Maximum atomic spin moment of crystals that contain chromium: search for a target value

Which of 12 crystals that contain chromium has a maximum atomic spin moment of 3.44 μB, within 0.08 μB? Candidates were calculated one at a time with PBEsol in Quantum ESPRESSO. The candidates, with their volume per atom from earlier calculations, were as follows.

| candidate | structure | volume per atom (Å³) |
|---|---|---|
| CrGe | P2_13 | 12.99 |
| Ti2CrN3 | P-3m1 | 8.98 |
| Sr2VCrO6 | P4/mmm | 11.00 |
| CrAuO2 | C2/m | 11.57 |
| MnCrN2F2 | Cmmm | 11.09 |
| CrFeAsP | P3m1 | 13.38 |
| Rb2KCrF6 | Fm-3m | 16.94 |
| CrTe | rock salt | 22.25 |
| CrCuTe2 | P4/mmm | 20.93 |
| HfNb2CrC4 | R3m | 10.64 |
| Li2CrCoO4 | C2/m | 8.21 |
| TiNbCrN3 | P3m1 | 9.42 |

For crystals that contain chromium, a larger volume per atom had mostly gone with a larger maximum atomic spin moment in earlier results, and this was used to decide which candidate to try.

1. For Ti2CrN3, the first candidate, the maximum atomic spin moment came out as 1.78 μB.
2. Too low, so the search moved to a larger volume per atom, choosing Rb2KCrF6 at 16.94 Å³. It gave 2.35 μB.
3. Being too low, the result pointed to a larger volume per atom. CrTe (22.25 Å³) was calculated next and gave 3.66 μB.
4. A straight line through the last two results put the target at a volume per atom of about 21.36 Å³. Of the candidates left, CrCuTe2 came nearest, at 20.93 Å³, and gave 3.43 μB.

That result was within the tolerance, and the search among the crystals ended with this one.